Which of 15 films with (100) faces that contain nitrogen has an ionisation energy of 5.3 eV, to within 0.1 eV, is determined by calculating one candidate after another with PBEsol in VASP. The candidates are listed below together with their mean nearest-neighbour distance, taken from earlier calculations.

| candidate | crystal structure | film | mean nearest-neighbour distance (Å) |
|---|---|---|---|
| AlB2N3(100) | I-4m2 | 4.1 Å | 1.581 |
| GaInN2(100) | Pmn2_1 | 10.0 Å | 1.957 |
| La2Si3N4O3(100) | P-42_1m | 3.9 Å | 1.799 |
| Sr4MgZnN4(100) | Cmmm | 5.4 Å | 2.149 |
| GaAl3N4(100) | Pmn2_1 | 7.8 Å | 1.849 |
| GaAlN2(100) | Pca2_1 | 5.4 Å | 1.811 |
| Sc5InN6(100) | C2/m | 9.6 Å | 2.111 |
| ZnGeN2(100) | Pna2_1 | 10.9 Å | 1.850 |
| MgGeN2(100) | Pna2_1 | 11.0 Å | 1.866 |
| Sc3AlN4(100) | I4/mmm | 6.6 Å | 2.108 |
| Sc2AlN3(100) | Cmc2_1 | 10.6 Å | 1.965 |
| AlIn2N3(100) | Cmc2_1 | 10.2 Å | 1.965 |
| Y2Sc3N5(100) | C2/m | 14.2 Å | 2.185 |
| YSc2In3N6(100) | C2/m | 20.9 Å | 2.264 |
| TaNO(100) | C2/m | 6.2 Å | 1.954 |

Among films with (100) faces that contain nitrogen, earlier results indicate that the ionisation energy is mostly lower where the mean nearest-neighbour distance is larger. This trend was used in selecting candidates. For La2Si3N4O3(100), the first candidate, the ionisation energy is calculated to be 4.5 eV. This result is too low, so a crystal with a smaller mean nearest-neighbour distance is taken next: AlB2N3(100), with a mean nearest-neighbour distance of 1.581 Å. It gives 5.3 eV. As this value lies within the tolerance of the target, the search among the crystals was concluded with this candidate.